**Setting the minimum direct gap of AlAs (zinc blende) through the biaxial strain in the (001) plane**

At which biaxial strain in the (001) plane does the minimum direct gap of AlAs (zinc blende) reach 2.117 eV, within 0.004 eV? We answer this with PBE+D3(BJ) calculations in VASP 6.6.1. The choice of setting is limited to -2.25, -1.5, -0.75 and 0 %.

A first calculation at 0 % yields 2.027 eV.

The first run was at an end of the available range, and the result came out too low. This leaves settings on one side only. The next choice is -0.75 %, which gives 2.060 eV.

A straight line through the last two runs reaches the target at about -2.05 %. The nearest available setting is -2.25 %. It gives 2.117 eV.

That is close enough to 2.117 eV. No further runs are needed.

The table below lists all runs in the order they were made.

<table>
<tr><th>strain (%)</th><th>minimum direct gap (eV)</th></tr>
<tr><td>0</td><td>2.027</td></tr>
<tr><td>-0.75</td><td>2.060</td></tr>
<tr><td>-2.25</td><td>2.117</td></tr>
</table>